The question is at which biaxial strain in the (001) plane the in-plane stress of IrO2 (rutile) reaches -13.1 GPa, within 1.0 GPa. I answered it with calculations using PBEsol in VASP 6.6.1. Runs were only possible at -2.4, -1.2, +1.2 and +2.4 %, so the answer is limited to those points.

I began at +2.4 % and got 10.1 GPa. Given that more stretching needs more tensile stress and that the result is too high, +1.2 % is next. That run returned 5.3 GPa. From a linear estimate through the last two runs, the target should be near -3.4 %. The closest available setting, -2.4 %, gives -12.7 GPa. That is within tolerance of the target, so the search stops here.